Using VASP at the PBEsol level, we search for the biaxial strain in the (0001) plane that brings the mean nearest-neighbour distance of NbN (NiAs type) to 2.211 Å within 0.002 Å. We considered exclusively the values -2, -1, 0, +1 and +2 %.

At 0 %, the initial calculation yields 2.193 Å. The value so far is too low. Since stretching a crystal usually moves its atoms apart, the next run uses +1 % and gives 2.202 Å. Following a straight line through the latest pair of runs points to roughly +2.0 %. The calculation at +2 % returns 2.211 Å. The result agrees with the target of 2.211 Å within the tolerance, and the search is complete.